For Sc3InO6 (R3), the question is which biaxial strain in the (0001) plane brings the strain normal to the plane to −1.938 %, within 0.200 %. Runs with PET-OMAD-S+D3(BJ) in UPET settle it. Calculations are available only at the following settings: -2, -1, +1 and +2 %.

The search starts at −2 %, where the calculation gives 2.205 %. The value so far is too high. Since a crystal that is stretched in a plane usually gets thinner across it, the next setting lies on the side that corrects this, and it is +1 %. It gives −0.927 %. A straight line through the last two points meets the target at about +2.0 %. The nearest available setting, +2 %, yields −1.875 %. With this result inside the tolerance, the search is complete. It took three runs.